This record asks which of 9 crystals that contain hydrogen has an elastic constant C13 of 7.49 GPa, to within 0.80 GPa. The elastic constant C13 is calculated for one candidate at a time with MACE-MPA-0+D3(BJ) in MACE 0.3.16. Previous calculations supply the mean nearest-neighbour distance of each candidate, shown in the table that follows.

<table>
<tr><th>candidate</th><th>structure</th><th>mean nearest-neighbour distance (Å)</th></tr>
<tr><td>Li2PtH4</td><td>I4/mmm</td><td>1.8115</td></tr>
<tr><td>K2SrH2Br2</td><td>P4/mmm</td><td>2.7905</td></tr>
<tr><td>K4NiPtH4</td><td>P4/mmm</td><td>2.0809</td></tr>
<tr><td>RbInH4</td><td>I-4m2</td><td>1.9735</td></tr>
<tr><td>Zn3H4O5</td><td>P-3m1</td><td>1.3604</td></tr>
<tr><td>K2CdH2Br2</td><td>P4/mmm</td><td>2.5923</td></tr>
<tr><td>MgH2O2</td><td>P-3m1</td><td>1.1960</td></tr>
<tr><td>ZnH2O2</td><td>P-3m1</td><td>1.2060</td></tr>
<tr><td>K2CaH2Br2</td><td>P4/mmm</td><td>2.6607</td></tr>
</table>

The choice was guided by earlier results for crystals that contain hydrogen: where the mean nearest-neighbour distance is larger, the elastic constant C13 is mostly lower.

First candidate: Zn3H4O5, 20.55 GPa. As the result exceeds the target, the next candidate has a larger mean nearest-neighbour distance. K4NiPtH4 (2.0809 Å) yields 7.53 GPa. This crystal meets the target within the tolerance, and the search finished after two runs.